In2CuSn (C2/m): the pressure that gives a wanted Fermi velocity

At which pressure does the Fermi velocity of In2CuSn (C2/m) reach 11.248 ×10⁵ m/s, within 0.005 ×10⁵ m/s? Calculations with PBE in VASP 6.6.1 answer this. All crystal structures had been relaxed with PBEsol before these calculations. The possible settings are 0, 0.5, 1, 1.5 and 2 GPa, and no others.

A first calculation at 0 GPa yields 11.165 ×10⁵ m/s.

Since the first run was already at an end of the range and came out too low, all remaining settings lie on one side. 0.5 GPa is next and gives 11.189 ×10⁵ m/s.

From a straight line through the last two runs, the estimate is 1.73 GPa. The run at 1.5 GPa, nearest to it, gives 11.238 ×10⁵ m/s.

Still short of the target after the last step, we go further to 2 GPa, which yields 11.261 ×10⁵ m/s.

No setting meets the target. 1.5 GPa and 2 GPa are neighbouring settings whose results bracket 11.248 ×10⁵ m/s, but neither is within tolerance. The closest is 1.5 GPa, with 11.238 ×10⁵ m/s, and a straight line between the two reaches the target at about 1.72 GPa.